Search over strain along [001] under uniaxial stress for a target mean nearest-neighbour distance in NiPdSi2 (Pmn2_1)

For NiPdSi2 (Pmn2_1), the goal is a mean nearest-neighbour distance of 2.3583 Å within 0.0007 Å, and the strain along [001] under uniaxial stress that gives it is sought through PET-OMat-S calculations in UPET. Runs are possible at 0, +1, +2 and +3 % only, so the answer has to be one of these settings.

Starting at 0 %, the calculation gives 2.3561 Å.

The value so far is too low. Since stretching a crystal usually moves its atoms apart, the next setting is +2 %, which gives 2.3640 Å.

Linear estimation from the last two runs gives about +0.6 %. At +1 %, the closest setting available, the result is 2.3597 Å.

Between 0 % and +1 %, two neighbouring settings, the result passes through 2.3583 Å, but neither one lies within the tolerance. The nearest result is 2.3597 Å for +1 %. A straight line between them would reach the target at roughly +0.6 %.